This section records a search for the biaxial strain in the (001) plane that brings the volume per atom of Si2GeSn (Pmm2) to 24.962 Å³, with a tolerance of 0.040 Å³. All runs use r2SCAN in VASP 6.6.1. Calculations are available only at the following settings: 0, +1, +2 and +3 %.

At 0 %, the first run yields 24.122 Å³. As the result to date is too low, and because stretching a crystal usually gives it more volume, the search moves to +1 %. This gives 24.416 Å³.

The last two runs, joined by a straight line, point to about +2.9 %. The nearest setting that can be used is +3 %, giving 24.981 Å³. That is close enough to 24.962 Å³, and no further runs are made. In total three runs were needed.